Target: a volume per atom of 10.59 Å³ for HfTiNb2C2N2 (P3m1), within 0.01 Å³, reached by adjusting the strain along [11-20] under uniaxial stress. Method: LDA, in VASP 6.6.1. We can perform runs at -1, 0, +1 and +2 %, but at no other settings.

At 0 %, the starting point, the calculation gives 10.53 Å³.

The present result is too low, and stretching a crystal usually gives it more volume. This points to +1 % as the next setting. There the value comes out at 10.59 Å³. The deviation from the target is now within the tolerance. The search therefore ends after two runs.